Here we search 10 crystals that contain lead for one with an elastic constant C33 of 250.31 GPa, accepting a deviation of 8.00 GPa. The calculations, made one candidate at a time, use MACE-MPA-0 in MACE.

We start from earlier calculations, which provide the formation energy of each candidate. The following table summarizes them.

```
candidate   structure  formation energy (eV/atom)
Li2SnPb        P4/mmm                     −0.2937
SnPb4Se5       I4/mmm                     −0.5456
Li4CdRh2Pb        R3m                     −0.2723
Si11Pb           P3m1                      0.1166
Ba2Sn3PbO9     P4/mmm                     −2.0544
Mg2Pb3As3        P4mm                      0.0064
LiScPb2O6       P-31m                     −1.7255
Li2PbAsN       P4/mmm                     −0.1019
La2AgAu4Pb       R-3m                     −0.6329
HfNbPb2O6      P4/mmm                     −2.3913
```

It helps to know a trend seen in earlier results for crystals that contain lead: a higher formation energy usually comes with a lower elastic constant C33. We rely on this trend when picking candidates.

Our starting candidate is HfNbPb2O6, whose elastic constant C33 is found to be 285.57 GPa. We are above the target, so we look for a higher formation energy. The choice falls on Ba2Sn3PbO9, with −2.0544 eV/atom, which gives 249.18 GPa. With this result we have found the crystal we were looking for, and no further candidates need to be examined.